Using VASP at the r2SCAN level, we search for the pressure that brings the band gap of Sr3BiAs (Pm-3m) to 0.412 eV within 0.010 eV. The accessible settings are limited to 0, 1.5, 3 and 4.5 GPa.

We start at 0 GPa and obtain 0.199 eV. An initial calculation at the limit of the range gave a value below the target. Only settings in one direction are therefore left, and 1.5 GPa follows with 0.282 eV.

Next comes 4.5 GPa, the setting closest to the linear estimate of about 3.8 GPa. It gives 0.415 eV. This value is within the tolerance, and the search stops here after three runs.